**Searching crystals of space group F222 for a crystal with a wanted lattice parameter b**

We search 14 crystals of space group F222 for one with a lattice parameter b of 11.329 Å (to within 0.100 Å), calculating candidates one by one with PET-OMAD-S in UPET.

Each candidate's mean atomic mass is already available, as shown below.

```
candidate	mean atomic mass (u)
ScNbSi4	42
CdHgP4	73
TiNbSi2Ge2	57
TiVGe4	65
TiTaSi2Ge2	72
ScTaAl2As2	72
ScTaGa2As2	86
ScNbGa4	69
ScNbGe4	71
TiVSi2Ge2	50
CdHgAs4	102
TiTaGe4	87
ZrTaSi4	64
TiNbGe4	72
```

Earlier results for crystals of space group F222 show that those with a higher mean atomic mass mostly have a larger lattice parameter b, which guides our choice among them.

TiVGe4 comes first, and its lattice parameter b is 8.408 Å. The result is below the target. Next is CdHgAs4, with a higher mean atomic mass of 102 u, giving 11.281 Å. This is the crystal we were after, which completes the search.